At which biaxial strain in the (001) plane does the in-plane stress of SrHfAl6O12 (C2) reach 0.84 GPa, within 0.20 GPa? Calculations with PBE in VASP 6.6.1 answer this. Runs could be performed at -1.5, -0.75, +0.75 and +1.5 % and at no other settings.

Starting at +1.5 %, the value obtained is 1.54 GPa.

Here the value was too high, and more stretching needs more tensile stress. The next setting chosen on that basis was +0.75 %, giving 0.78 GPa. Since this is within the tolerance of the target value, the search was complete after two runs.